Which pressure gives TiWS4 (Imma) a density of 6.283 g/cm³, to a tolerance of 0.060 g/cm³? Runs with r2SCAN in the unnamed plane-wave code settle the question. Results can be obtained at 0, 5, 10, 15 and 20 GPa and at no other setting.

The search begins at 0 GPa, which gives 5.325 g/cm³. It is known that pressure raises the density. With the current value too low, the appropriate next setting is therefore 5 GPa, giving 5.698 g/cm³. Linear estimation from the last two runs suggests 12.8 GPa. Taking the nearest available setting, 15 GPa, one obtains 6.255 g/cm³. That result lies within the tolerance, and the search is complete.